**Identification of a crystal with a specified volume per atom among crystals of space group P3m1**

The following question is considered: which of 9 crystals of space group P3m1 has a volume per atom of 27.779 Å³, within 0.200 Å³? The volume per atom is obtained with GFN1-xTB in tblite 0.8.0, one candidate after another. The candidates are listed below together with their mean atomic mass, which is already known.

| candidate | mean atomic mass (u) |
|---|---|
| Si20Sn3C | 38.7 |
| Si3Ge4Sn2C | 62.4 |
| In6As5P | 91.2 |
| Ga2In2SbP3 | 73.0 |
| AlB3P4 | 22.9 |
| SiSn | 73.4 |
| Al2InAs2P | 58.3 |
| Al2Ga6As7P | 64.2 |
| Al3AsP2 | 36.3 |

The choice is guided by a trend seen in earlier results for crystals of space group P3m1: among them, a higher mean atomic mass mostly goes with a larger volume per atom.

For the first candidate, Al3AsP2, the calculation gives 21.453 Å³. The value is too low. The next candidate is therefore Ga2In2SbP3, whose mean atomic mass is higher, at 73.0 u, and for which 25.530 Å³ is obtained. This result is too low, so a crystal with a higher mean atomic mass is taken next: In6As5P, with a mean atomic mass of 91.2 u. It gives 27.811 Å³. This crystal is therefore the one that was sought, and the search ends.